The aim here is to find the share of Ga replaced by Tl at which the formation energy of Ga5In3C6 (Pm) reaches 1.3646 eV/atom, within 0.0300 eV/atom. This is done with calculations using PBEsol in VASP. It should be kept in mind that runs are possible only at 0, 20, 60, 80 and 100 %.

The first run, at 80 %, gives 1.2513 eV/atom.

So far the value is too low, and one run cannot tell which way to go. The second run, at 20 %, gives 0.9014 eV/atom.

A straight line through the last two runs reaches the target at about 99 %. The nearest setting available is 100 %, which gives 1.3440 eV/atom.

With 1.3440 eV/atom at 100 %, the target is met, and the search ends after three runs.